This section determines the biaxial strain in the (001) plane at which the Fermi velocity of FeNi2Pt (Pmmm) reaches 2.83 ×10⁵ m/s, within 0.01 ×10⁵ m/s. The question is answered by calculations with PBEsol in SIESTA. The set of permitted settings comprises -0.8, 0, +0.8 and +1.6 % and nothing beyond these.

At 0 %, the first run produces a value of 2.74 ×10⁵ m/s. The value falls short of the target, but one run gives no indication of the direction to take. A second run at -0.8 % gives 2.83 ×10⁵ m/s. The value falls within the accepted tolerance, which brings the search to an end after two runs.